**A crystal with a given work function among films with (110) faces that contain copper**

We search 10 films with (110) faces that contain copper for a work function of 4.691 eV, within 0.020 eV. Each candidate is calculated in turn with PBE in GPAW. Earlier calculations give the mean nearest-neighbour distance for each candidate. These values are listed below.

```json
[
  {"candidate": "MnZn2Cu(110)", "crystal structure": "P4/mmm", "film": "7.7 Å", "mean nearest-neighbour distance (Å)": 2.585},
  {"candidate": "NiCuRu(110)", "crystal structure": "I4mm", "film": "5.5 Å", "mean nearest-neighbour distance (Å)": 2.500},
  {"candidate": "Al2NiCu(110)", "crystal structure": "P4/mmm", "film": "4.1 Å", "mean nearest-neighbour distance (Å)": 2.487},
  {"candidate": "AlCu(110)", "crystal structure": "P4/mmm", "film": "10.3 Å", "mean nearest-neighbour distance (Å)": 2.602},
  {"candidate": "AlInCu(110)", "crystal structure": "–", "film": "8 Å, In at the surface", "mean nearest-neighbour distance (Å)": 2.517},
  {"candidate": "ZrCdCu2(110)", "crystal structure": "Heusler", "film": "4.5 Å", "mean nearest-neighbour distance (Å)": 2.745},
  {"candidate": "CoCuAs4(110)", "crystal structure": "P-1", "film": "11.6 Å", "mean nearest-neighbour distance (Å)": 2.366},
  {"candidate": "CdCu2(110)", "crystal structure": "I4/mmm", "film": "6.5 Å", "mean nearest-neighbour distance (Å)": 2.569},
  {"candidate": "TiNiCu(110)", "crystal structure": "I4mm", "film": "6.6 Å", "mean nearest-neighbour distance (Å)": 2.492},
  {"candidate": "Al2CuRu(110)", "crystal structure": "P4/mmm", "film": "6.5 Å", "mean nearest-neighbour distance (Å)": 2.578}
]
```

Earlier results for films with (110) faces that contain copper show that those with a larger mean nearest-neighbour distance mostly have a smaller work function. This guides the choice. A first calculation on AlInCu(110) gives 4.201 eV. This is too low. A crystal with a smaller mean nearest-neighbour distance is next: CoCuAs4(110), with 2.366 Å. It gives 4.772 eV. The value is above the target, so we pick a larger mean nearest-neighbour distance. Al2NiCu(110) has 2.487 Å and gives 4.683 eV. That is within the tolerance, so this crystal is the one sought. The search took three runs.